Calculations with PET-OMat-S in UPET 0.3.1 are used to search 14 crystals of space group F-43m that contain germanium for an elastic constant C44 of 30 GPa, within 3 GPa. One candidate is calculated at a time. The candidates and their formation energy, as obtained in earlier calculations, are listed in the table below.

```
candidate  formation energy (eV/atom)
MnCoAgGe                       0.1935
MnAgPtGe                      −0.0803
TiMnRhGe                      −0.5864
MnNiPdGe                      −0.2332
MnFeAgGe                       0.2650
SiGe5N8                       −0.1181
MnNiRhGe                      −0.2886
Mg2AgGe                        0.0105
Ge7Sn8C                        0.2013
Mn4GeS8                       −0.5458
ZnRhIrGe                      −0.3354
Li2CuGe                       −0.3406
MnNiAgGe                       0.0983
Li2ZnGe                       −0.3403
```

Within crystals of space group F-43m that contain germanium, earlier results show a lower elastic constant C44 for most of those with a higher formation energy. This serves as a guide in choosing among the candidates.

1. Starting with SiGe5N8, the calculation yields an elastic constant C44 of 221 GPa.
2. The result lies above the target, so MnFeAgGe is taken next because of its higher formation energy of 0.2650 eV/atom. It gives 32 GPa.

This is the crystal in question, and no further candidates are examined.